Out of 9 copper-doped crystals, the goal is one with a substitution energy of 1.174 eV, within 0.200 eV. Candidates are calculated one after another with PBEsol in the unnamed code.

For each candidate, the distance to the site's neighbours is known from earlier work. The table lists them.

| candidate | crystal structure | defect | mean distance to neighbours (Å) |
|---|---|---|---|
| Mg3Zn2CdO6 | P31m | Cu-doped, cell of 36 atoms | 1.969 |
| GaN | zinc blende | Cu-doped, cell of 32 atoms | 1.973 |
| LaAlO3 | R-3c | Cu-doped, cell of 70 atoms | 1.956 |
| Mg3ZnO4 | Pm-3m | Cu-doped, cell of 32 atoms | 2.133 |
| Sb | R-3m | Cu-doped, cell of 32 atoms | 2.826 |
| Fe2Co3Ni3 | P-4m2 | Cu-doped, cell of 32 atoms | 2.471 |
| Co3NiSi4 | R3 | Cu-doped, cell of 32 atoms | 2.539 |
| Ni8Ge | I4/mmm | Cu-doped, cell of 27 atoms | 2.473 |
| Ir3W | P6_3/mmc | Cu-doped, cell of 24 atoms | 2.714 |

A rule of thumb from earlier work on copper-doped crystals: where the distance to the site's neighbours is larger, the substitution energy is mostly lower. This guides the choice here.

The calculation for Cu-doped Co3NiSi4, the first candidate, gives 1.484 eV. The result is above the target, so I moved to a crystal with a larger distance to the site's neighbours, namely Cu-doped Ir3W (2.714 Å). That gives 1.135 eV. So this crystal is the one, found after two runs.